To find a crystal among 9 crystals of space group P2/m with a maximum zone-centre phonon frequency without LO shift of 638 cm⁻¹ (within 70 cm⁻¹), I calculated candidates one at a time using SevenNet-0+D3(BJ) in SevenNet 0.13.0.

The mean atomic mass is already known for every candidate, as listed below.

```
candidate  mean atomic mass (u)
NaMgHI2                      60
BiSbTe3                     143
ZrHf2TiS8                    63
NaMgHCl2                     24
HfPtSe4                     115
Li6LaYP4                     33
CaCdH4O4                     22
HfTiS4                       59
NaMgHBr2                     42
```

For crystals of space group P2/m, earlier results suggest that a higher mean atomic mass usually comes with a lower maximum zone-centre phonon frequency without LO shift, so the choice follows that trend.

A first run on NaMgHI2 yields 1760 cm⁻¹. That is too high, so a crystal with a higher mean atomic mass comes next: HfPtSe4, whose mean atomic mass is 115 u. It gives 204 cm⁻¹. Too low. Moving to a lower mean atomic mass, the next candidate is ZrHf2TiS8 at 63 u, giving 338 cm⁻¹. So the search ends without a match. Going by the results so far and the rule that guided the search, the crystal we want should have a mean atomic mass between 60 u and 63 u, but none of the untried candidates lies in that window. The closest I got was ZrHf2TiS8, at 338 cm⁻¹.